Objective: one of 13 crystals of the WC type with a transverse speed of sound of 2.181 km/s, to within 0.100 km/s. Method: MACE-MPA-0 in MACE 0.3.16, one candidate per run.

Previously calculated mean nearest-neighbour distances for all candidates are as follows.

| candidate | mean nearest-neighbour distance (Å) |
|---|---|
| CoRh | 2.60 |
| TaC | 2.28 |
| CaEu | 3.91 |
| MoC | 2.19 |
| TmSc | 3.33 |
| NbC | 2.29 |
| MgAl | 3.00 |
| HfS | 2.61 |
| TaCu | 2.77 |
| CuRh | 2.65 |
| NbN | 2.23 |
| FePd | 2.69 |
| CoAg | 2.72 |

Previous results for crystals of the WC type establish a tendency for the transverse speed of sound to be lower where the mean nearest-neighbour distance is larger. The search makes use of this.

The search starts with NbC: 3.318 km/s. Since the result is too high, the next candidate has a larger mean nearest-neighbour distance. TaCu, with 2.77 Å, gives 1.137 km/s. Assuming a straight line through the last two results, the target lies at a mean nearest-neighbour distance of about 2.54 Å. CoRh (2.60 Å) is closest and yields 3.346 km/s. Linear estimate: mean nearest-neighbour distance of about 2.69 Å. Among the remaining candidates, FePd (2.69 Å) is nearest and yields 2.514 km/s. The next candidate, CoAg, has a larger mean nearest-neighbour distance of 2.72 Å, chosen because the last result was too high. Its result is 2.240 km/s. With this result, the crystal matching the target of 2.181 km/s is found.